The target is a strain normal to the plane of 1.0 % ± 0.2 % for AgSbS2 (C2/c). The required biaxial strain in the (100) plane is found from PET-OMat-S runs in UPET 0.3.1. The accessible settings are restricted to -2.4, -1.2, +1.2 and +2.4 %.

The run at +2.4 % returns −2.0 %.

The current value is too low, and a crystal that is stretched in a plane usually gets thinner across it. The search therefore moves to −1.2 %, with 1.1 %. This is within tolerance of the target, and no further runs are needed.